Finding the biaxial strain in the (010) plane that gives Sc5Al2P7 (C2/m) the wanted density

At which biaxial strain in the (010) plane does the density of Sc5Al2P7 (C2/m) come to 3.284 g/cm³, within 0.010 g/cm³? We answer this with PBEsol calculations in VASP 6.6.1. Calculations are only available at the following settings: -2, -1, 0, +1 and +2 %.

The first run, at 0 %, gives 3.333 g/cm³. So far the result is too high. We know that stretching a crystal usually lowers its density, and that points the search toward +2 %. The run with +2 % gave 3.227 g/cm³. Following a straight line through the last two runs, the target falls at about +0.9 %. So the next run is at +1 %, the nearest available setting, giving 3.280 g/cm³. That falls within the tolerance, which finishes the search after three runs.

The table below lists every run from this section in the order it was carried out.

```
strain (%),density (g/cm³)
0,3.333
2,3.227
1,3.280
```